A crystal with a chosen mean nearest-neighbour distance among crystals that contain lithium

The task is to find, among 9 crystals that contain lithium, a crystal whose mean nearest-neighbour distance is 2.4862 Å within 0.0400 Å. Calculations with PBE+D3 in CP2K 2026.2 treat one candidate after another.

For every candidate, the mean atomic mass is known in advance:

| candidate | mean atomic mass (u) |
|---|---|
| LiCuS (P6_3/mmc) | 34.2 |
| LiGaS2 (P-3m1) | 35.2 |
| LiSiGe (R3m) | 35.9 |
| BaLiB3S6 (Cc) | 33.6 |
| BaLiBi (P-62m) | 117.8 |
| Na3Li5Se4 (P-43m) | 35.0 |
| KLiSO (P3m1) | 23.5 |
| Li2H2SeO5 (P2_1) | 17.5 |
| Li3Bi (Fm-3m) | 57.4 |

Earlier results for crystals that contain lithium show that those with a higher mean atomic mass mostly have a larger mean nearest-neighbour distance. This guides the choice among the candidates. For BaLiB3S6, calculated first, the result is 1.9851 Å. To raise the result, we choose Li3Bi, whose mean atomic mass of 57.4 u is higher. The calculation gives 2.8647 Å. A straight line through the last two results puts the target at a mean atomic mass of about 47.2 u. Of the remaining candidates, LiSiGe comes nearest, with 35.9 u, and it gives 2.5096 Å. With a value this close to the target of 2.4862 Å, this crystal is the answer, found after three runs.